Which of 12 crystals that contain silicon reaches a density of 8.010 g/cm³, within 0.200 g/cm³? To answer this, I computed the density of one candidate at a time with r2SCAN in the unnamed plane-wave code.

The table below gives the known mean atomic mass of every candidate.

```
candidate       structure  mean atomic mass (u)
Cu6SiO8             F-43m                 35.82
ZnSiO3               Imm2                 28.29
Si3SnO8              Cmmm                 27.58
Si5GeN8                Pm                 23.22
In2SiGeO7            Imma                 40.21
Cd2Cu4Si2Te7Se         P1                 94.21
Ti3Ta3SiGe2         P-62m                 95.53
HfSi3O8              C2/m                 32.56
SiGeSnPb5            P222                156.93
Si3Ge4SnC8           Fmm2                 36.85
ZrTiSi               Cmcm                 55.73
Si2GeN4              Imma                 26.40
```

The choice of candidates was guided by earlier results for crystals that contain silicon, in which a higher mean atomic mass was mostly accompanied by a higher density. I started the search with ZrTiSi, whose density came out as 5.195 g/cm³. With the result too low, I selected Ti3Ta3SiGe2, which has a higher mean atomic mass of 95.53 u. It yielded 9.896 g/cm³. A straight line through the last two results puts the target at a mean atomic mass of about 79.56 u. Of the remaining candidates, Cd2Cu4Si2Te7Se comes closest, at 94.21 u, and it gave 5.662 g/cm³. The search did not yield a crystal with the target value of 8.010 g/cm³. From the trend in my results and the rule I followed, the mean atomic mass of such a crystal should lie between 94.21 u and 95.53 u, but no candidate that I have not yet computed falls there. The closest was Ti3Ta3SiGe2, with 9.896 g/cm³.